## Finding the biaxial strain in its plane that gives MoSe2 (single layer) a chosen minimum direct gap

We seek the biaxial strain in its plane at which MoSe2 (single layer) has a minimum direct gap of 1.91 eV, to within 0.02 eV. The answer comes from PBEsol calculations run in GPAW. Runs can be carried out at -3, -1.5, 0 and +1.5 %, and at no other setting.

The search begins at 0 %, which yields 1.57 eV. The result lies below the target. A single run gives no direction, so the next run is at -3 %. This yields 1.91 eV. This result is within the tolerance. No further run is needed.